### Which share of Al replaced by Ga gives AlAgS2 (P3m1) the wanted lattice parameter c

At what share of Al replaced by Ga does the lattice parameter c of AlAgS2 (P3m1) reach 6.848 Å, within 0.001 Å? Calculations with optB86b-vdW in VASP 6.6.1 answer the question. Runs were possible at a fixed set of values, namely 0, 33.3, 66.7 and 100 %.

A first run at 66.7 % returns 6.845 Å.

So far the value is too low. To learn which way to move, we also run at 0 %. That gives 6.851 Å.

Following a straight line through the last two points leads to about 33 %. The nearest setting on offer is 33.3 %, and it yields 6.848 Å.

The value falls within the tolerance. With three runs, the search is complete.